# Determination of the pressure at which CaMgC2O6 (R-3) attains a target mean nearest-neighbour distance

The question addressed was at which pressure the mean nearest-neighbour distance of CaMgC2O6 (R-3) attains 1.4881 Å, within 0.0010 Å. It was answered by PBE calculations performed with CP2K 2026.2. The accessible settings are restricted to 0, 3, 6 and 9 GPa, and no runs are possible at any other value.

The search was started at 0 GPa. The result was 1.4962 Å. So far the result is too high. It is known that pressure usually brings the atoms closer together. Accordingly, 3 GPa is chosen as the next setting, and 1.4880 Å is obtained. The target of 1.4881 Å is thus met within the tolerance, and the search is ended after two runs. By interpolation between the runs, exactly 1.4881 Å would be reached at about 2.96 GPa.